# Target density for MnCo6Pt (P4/mmm): scan of biaxial strain in the (100) plane

Calculations with PBEsol in GPAW 26.7.0 determine the biaxial strain in the (100) plane that brings the density of MnCo6Pt (P4/mmm) to 11.250 g/cm³ within 0.020 g/cm³. Of all settings, only -0.75, 0, +0.75 and +1.5 % can be used for runs.

The first run, at 0 %, gives 11.356 g/cm³.

+0.75 % comes next, because the value is too high and stretching a crystal usually lowers its density. It yields 11.260 g/cm³. The search is complete after two runs, as this result lies within tolerance.